### Target volume per atom for Ru (hcp): search over uniaxial strain along y

Goal: a volume per atom of 12.72 Å³ for Ru (hcp), within 0.05 Å³, by varying the uniaxial strain along y. All runs use r2SCAN in the unnamed plane-wave code. Calculations can be run at -5.91, -0.62, 0 and +1.08 % and at no other settings.

A first run at 0 % yields 13.49 Å³.

The value is too high, and stretching a crystal usually gives it more volume. The next setting is therefore -0.62 %, with a result of 13.41 Å³.

The linear estimate from the last two runs is about -5.97 %. The next run uses the nearest available setting, -5.91 %, and gives 12.70 Å³.

This meets the target 12.72 Å³ within the tolerance. The search ends here, after three runs.